This brief records a search for the biaxial strain in the (001) plane that brings the density of MgSnO2 (P2_1/m) to 4.63 g/cm³, to within 0.01 g/cm³, using PBEsol as implemented in VASP. The admissible settings are limited to -1.5, -1, -0.5 and 0 %.

The search begins at 0 %, which gives 4.57 g/cm³. At this stage the result is too low. It is known that stretching a crystal usually lowers its density. The search therefore moves to −0.5 %, where the value is 4.60 g/cm³. A linear estimate from the last two results places the target near −1.00 %. At −1 %, the closest setting available, the value is 4.63 g/cm³. The value is sufficiently close to the target of 4.63 g/cm³, and the search is complete after three runs.